### Screening crystals of space group P4/nmm by product of resistivity and mean free path

The search covers 15 crystals of space group P4/nmm. The goal is a product of resistivity and mean free path of 11.87 ×10⁻¹⁶ Ω m², within 0.50 ×10⁻¹⁶ Ω m². Each candidate is calculated in turn with PBEsol in the unnamed code.

The volume per atom of each candidate is known from earlier calculations. The table lists it.

| candidate | volume per atom (Å³) |
|---|---|
| NaZnGe | 19.869 |
| VAu | 15.039 |
| TiAu | 16.427 |
| ZrTiSi | 17.143 |
| RuWN | 11.348 |
| AlCu2 | 13.170 |
| WSiAs | 15.194 |
| NbWC | 12.870 |
| TiRuGe | 15.738 |
| TiGeSb | 18.332 |
| ScTiSi | 17.601 |
| NaSiSn | 26.118 |
| ZrTaSi | 17.752 |
| YTiGe | 20.350 |
| TaV | 15.380 |

For crystals of space group P4/nmm, earlier results link volume per atom and product of resistivity and mean free path. A larger volume per atom usually comes with a larger product of resistivity and mean free path. The next candidate is chosen on this basis.

1. The search starts with ZrTaSi, whose product of resistivity and mean free path is 16.59 ×10⁻¹⁶ Ω m².
2. The result is above the target, so a crystal with a smaller volume per atom comes next. This is VAu, with 15.039 Å³. Its result is 9.27 ×10⁻¹⁶ Ω m².
3. Joining the last two results with a straight line gives a target volume per atom of about 16.003 Å³. Next is TiRuGe, the closest left at 15.738 Å³. It gives 20.55 ×10⁻¹⁶ Ω m².
4. The result lies above the target. Next is WSiAs, with a smaller volume per atom of 15.194 Å³. It gives 12.02 ×10⁻¹⁶ Ω m².

With 12.02 ×10⁻¹⁶ Ω m², WSiAs meets the target of 11.87 ×10⁻¹⁶ Ω m².